The question for HfTe2 (CdI2 type) is at which biaxial strain in the (0001) plane its density reaches 7.83 g/cm³, within 0.02 g/cm³. We answer it with r2SCAN+D3(BJ) calculations in VASP 6.6.1. The setup allows runs at -3.6, -2.4, -1.2 and 0 % only, and nothing in between.

At -1.2 %, the starting point, the result is 7.96 g/cm³. Our current value was too high. Physics helps here: stretching a crystal usually lowers its density. That fixes the side of the next setting, 0 %, and the run there gave 7.82 g/cm³. The target is met at 0 % with 7.82 g/cm³. In total the search needed two runs.